Finding a target minimum direct gap among crystals that contain tin

Using GLLB-SC in GPAW, we calculate the minimum direct gap of 15 crystals that contain tin one at a time until one reaches 6.1 eV, within 0.2 eV. Before these calculations, we relax the crystal structures with r2SCAN.

Below we list the mean atomic mass of the candidates, known beforehand.

```
candidate                  mean atomic mass (u)
Sr3Hf2SnO9 (P4/mmm)                          59
Sn4Se3S5 (R3m)                               73
SiSn (Pnnm)                                  73
Si5Sn (P3m1)                                 43
HfSnO4 (P4/nbm)                              60
Tl2SnCl6 (Fm-3m)                             82
ZnSnN2 (R-3m)                                53
Si3SnO8 (C2/m)                               28
Cd2SnO4 (Imma)                               58
Y4Ti3SnO14 (R-3m)                            38
CaSnO3 (cubic perovskite)                    41
SnC (P6_3mc)                                 65
HfSnO4 (P4/mmm)                              60
SrSnO3 (cubic perovskite)                    51
Si3SnO8 (Cmmm)                               28
```

Earlier results for crystals that contain tin show that those with a higher mean atomic mass mostly have a smaller minimum direct gap. We use this to guide the choice.

1. We start with SrSnO3, whose minimum direct gap comes out at 4.2 eV.
2. The value is too low. Next comes Y4Ti3SnO14, whose mean atomic mass of 38 u is lower, and it gives 5.4 eV.
3. Too low. A lower mean atomic mass should help, so we try Si3SnO8 (C2/m) (28 u) and get 6.1 eV.

This is the crystal we are looking for, so the search stops here.